# Search among crystals that contain phosphorus for a target density of states near the Fermi level

Which of 9 crystals that contain phosphorus has a density of states near the Fermi level of 0.432 states/eV per atom, within 0.020 states/eV per atom? The density of states near the Fermi level is calculated for one candidate at a time with optB88-vdW in CP2K. The crystal structures had been relaxed beforehand with r2SCAN. The mean atomic mass of each candidate is already known and is listed below.

```
candidate,mean atomic mass (u)
TaNb3AsP3 (Cm),78.44
MoP (Cmcm),63.46
LaIrP (I4_1md),120.70
ScAl2GaP4 (P4/mmm),36.57
SrPd2BiP (I4mm),108.08
GaWP (C2),94.85
WP2 (C2/m),81.93
KNi2Sb2P2 (Immm),65.99
Al4PN3 (P3m1),22.62
```

Earlier results for crystals that contain phosphorus show that those with a higher mean atomic mass mostly have a higher density of states near the Fermi level. This guides the choice.

1. The first candidate is WP2, with a calculated density of states near the Fermi level of 0.306 states/eV per atom.
2. Since the value is below the target, a candidate with a higher mean atomic mass follows: SrPd2BiP, at 108.08 u. Result: 0.439 states/eV per atom.

This is the crystal that was looked for, after two runs.